You wanted to know at which strain along [100] under uniaxial stress NbWMo2 (Cmm2) has a Fermi velocity of 6.67 ×10⁵ m/s, to within 0.02 ×10⁵ m/s. I ran PBE in the unnamed code at several settings to find out. Runs are possible at -3, -1.5, 0, +1.5 and +3 % and at no setting in between.

The first run, at 0 %, gave 6.85 ×10⁵ m/s. Too high, but with only one run I couldn't tell which way to move. A second run at -1.5 % gave 7.00 ×10⁵ m/s. A linear estimate from the last two runs gives about +1.8 %. Running at +1.5 %, the nearest setting available, gave 6.76 ×10⁵ m/s. From a linear estimate through the last two runs, the target should be at about +2.6 %. At +3 %, the nearest available setting, the result was 6.68 ×10⁵ m/s. This lands close enough to the target of 6.67 ×10⁵ m/s, and the search ended after four runs.